Target for InBPN (P3m1): a lattice parameter a of 3.199 Å, within 0.008 Å. I vary the share of In replaced by Ga and calculate each setting with PET-MAD-S 1.6 in UPET 0.3.1. I can only run the calculations at 0, 33.3, 66.7 and 100 %.

At 66.7 % the first run gives 3.253 Å. That is too high, and one run does not tell me which way to move, so I try 100 % next. It gives 3.194 Å. Close enough to 3.199 Å. I stop the search after two runs. From interpolation between the runs, 3.199 Å itself would fall at about 97.2 %.